Calculations with PBE in VASP 6.6.1 are used to find the biaxial strain in the (001) plane at which NiPtW2 (Pmmm) has a mean nearest-neighbour distance of 2.632 Å. A deviation of up to 0.001 Å is accepted. Only 0, +0.5, +1 and +1.5 % are possible as settings for the runs.

Starting at +0.5 %, the calculation gives 2.628 Å. The value is too low. With only one run the direction is unknown, so the next run is at 0 %. It gives 2.632 Å. This is within the tolerance. The search is complete.